We have 16 crystals of three elements, and we want to find one with a formation energy of -2.6110 eV/atom, within 0.1000 eV/atom. The formation energy is calculated with SevenNet-0+D3(BJ) in SevenNet, one candidate at a time.

Before we begin, it helps to look at the volume per atom of each candidate. The values come from earlier calculations and are shown below.

```
candidate         volume per atom (Å³)
SnSiO4 (C222_1)                  15.61
ZnCd2Te3 (Imm2)                  32.35
MgB2F8 (P-3m1)                   11.71
SiCO4 (F222)                     10.64
TiPbO4 (Cmmm)                    12.30
ScInO3 (C2/m)                    12.79
CsNaF2 (R-3m)                    19.28
LiBS2 (I-42d)                    14.59
Sb4Te5Se (Cm)                    30.53
HfSiO4 (I4_1/a)                   9.69
BiSCl (Pnma)                     25.21
ZrHfO4 (P2_1)                    11.65
In4BiSb3 (P-4m2)                 35.88
ZrPtSe4 (P2/m)                   21.99
GaInS2 (P-6m2)                   23.70
LaBiO3 (Pmm2)                    18.17
```

Let us use what is already known about crystals of three elements. For these crystals, earlier results show that a larger volume per atom mostly comes with a higher formation energy, and this helps us decide which candidate to try.

1. We begin the search with Sb4Te5Se. The result is -0.1690 eV/atom.
2. Since the value exceeds the target, the next candidate should have a smaller volume per atom. The calculation for ScInO3, whose volume per atom is 12.79 Å³, gives -2.6011 eV/atom.

This lies close enough to -2.6110 eV/atom, so the search ends with this crystal after two runs.